### Search over share of In replaced by Al for a chosen lattice parameter a of In6As5P (Pm)

The aim was to find the share of In replaced by Al at which the lattice parameter a of In6As5P (Pm) reached 6.94 Å, within 0.03 Å. This was determined by calculations with PET-MAD-S 1.6 in UPET. Calculations could be carried out only at 0, 16.7, 66.7, 83.3 and 100 %.

At 16.7 %, the starting point, the result was 7.34 Å.
Because the value was too high and the direction of change was not yet known, 0 % was tried next, with a result of 7.43 Å.
The straight line through the two most recent results crossed the target near 91 %. At 83.3 %, the nearest available setting, the result was 7.00 Å.
A linear estimate from the last two runs gave about 95 %, and the calculation was therefore made at 100 %, the nearest setting, yielding 6.92 Å.
With this value inside the tolerance, the search was complete after four runs.